## Screening of crystals of four elements for a target bulk modulus

Sought: which of 13 crystals of four elements has a bulk modulus of 114.1 GPa, within 8.0 GPa. The bulk modulus is calculated with MACE-MPA-0+D3(BJ) in MACE, one candidate at a time.

Known mean nearest-neighbour distance of the candidates, from previous calculations:

```json
[
  {"candidate": "Sc2AlInN4 (P2/m)", "mean nearest-neighbour distance (Å)": 2.1710},
  {"candidate": "NbAu3Te3Se (R3m)", "mean nearest-neighbour distance (Å)": 2.5955},
  {"candidate": "Al5Ga3In2N10 (Pm)", "mean nearest-neighbour distance (Å)": 2.0838},
  {"candidate": "TiPbSeO2 (P4/mmm)", "mean nearest-neighbour distance (Å)": 2.2669},
  {"candidate": "LaLu5Sc2O12 (Cm)", "mean nearest-neighbour distance (Å)": 2.1216},
  {"candidate": "Y6TaNbO14 (C2/m)", "mean nearest-neighbour distance (Å)": 2.1040},
  {"candidate": "Bi4TeSe2S3 (P2/m)", "mean nearest-neighbour distance (Å)": 2.8323},
  {"candidate": "Al4SbAsP2 (R3m)", "mean nearest-neighbour distance (Å)": 2.4021},
  {"candidate": "SiGe2SnO8 (Cmmm)", "mean nearest-neighbour distance (Å)": 1.8659},
  {"candidate": "BaLi2Ta2O7 (I4/mmm)", "mean nearest-neighbour distance (Å)": 2.0601},
  {"candidate": "LaNbSi2O8 (I-4m2)", "mean nearest-neighbour distance (Å)": 1.7517},
  {"candidate": "Bi3SbTe5Se (Cm)", "mean nearest-neighbour distance (Å)": 3.0227},
  {"candidate": "Al5InAs3P3 (P1)", "mean nearest-neighbour distance (Å)": 2.3941}
]
```

Among crystals of four elements, a larger mean nearest-neighbour distance has mostly gone with a lower bulk modulus in earlier results. The choice is guided by this. The first candidate is Bi3SbTe5Se, with a bulk modulus of 34.9 GPa. Since the last value falls short of the target, a candidate with a smaller mean nearest-neighbour distance is chosen. NbAu3Te3Se (2.5955 Å) gives 31.9 GPa. Contrary to the rule of thumb, the value for NbAu3Te3Se lies further from the target. Evidently more than the mean nearest-neighbour distance matters. The search proceeds. Since the last value falls short of the target, a candidate with a smaller mean nearest-neighbour distance is chosen. Sc2AlInN4 (2.1710 Å) gives 227.8 GPa. Linear estimate: a mean nearest-neighbour distance of about 2.4174 Å. Nearest remaining candidate: Al4SbAsP2, at 2.4021 Å. Result: 86.5 GPa. A straight line through the last two results puts the target at a mean nearest-neighbour distance of about 2.3570 Å. Of those left, Al5InAs3P3 comes nearest (2.3941 Å) and gives 91.4 GPa. The result is too low, so a crystal with a smaller mean nearest-neighbour distance is taken next: TiPbSeO2, with 2.2669 Å. It gives 108.4 GPa. This crystal meets the target. The search was completed in six runs.